Finding a target effective hole mass within crystals that contain zinc

Using mBJ in VASP, we calculate the effective hole mass of 12 crystals that contain zinc one by one until a value of 0.481 mₑ, within 0.060 mₑ, is found. The geometries were taken from a preceding relaxation with PBEsol.

Values of the band gap are already available for all candidates from earlier calculations and are summarized in the following table.

```
candidate          band gap (eV)
ZnCd3Te2Se2 (Pm)           1.656
ZnPbSeS (R3m)              0.742
TiZn2GeO6 (R3)             3.332
ZnBe3Se2S2 (P3m1)          4.141
MgZn2Se2S (I-4m2)          3.414
ZnBe6CdO8 (Imm2)           4.551
TiZnCdSnO6 (R3)            3.815
MgZn2CdO4 (P3m1)           1.841
MgZnAl4O8 (F-43m)          6.214
Mg3ZnS2O2 (Cmmm)           3.676
MgZnTl2H6 (Fm-3m)          1.907
Mg2ZnO3 (I4/mmm)           4.246
```

Earlier results for crystals that contain zinc show that those with a larger band gap mostly have a larger effective hole mass. This tendency guides the choice among the candidates. The first candidate is ZnBe6CdO8, with an effective hole mass of 1.775 mₑ. Because this is too high, the search moves to MgZnTl2H6, a crystal with a smaller band gap of 1.907 eV. Its result is 0.519 mₑ. This value agrees with the target of 0.481 mₑ within the tolerance, so this crystal is the one looked for.